The question is at which biaxial strain in the (11-20) plane the band gap of MgZnO2 (P3m1) reaches 1.831 eV, within 0.010 eV. It is answered by calculations with LDA in SIESTA 5.4.2. At settings other than 0, +1, +2 and +3 %, no runs could be done.

The search begins at 0 %, where the result is 1.940 eV. At the outermost setting the first result exceeds the target. The remaining candidates all lie on one side of it, so +1 % follows, with the result 1.869 eV.

A straight line fitted through the two latest points meets the target near +1.5 %. The closest setting available, +2 %, yields 1.794 eV. No available setting meets the tolerance. The target of 1.831 eV lies between the results for the neighbouring settings +1 % and +2 %, of which +2 % comes closer, at 1.794 eV. A straight line through the two results reaches the target near +1.5 %.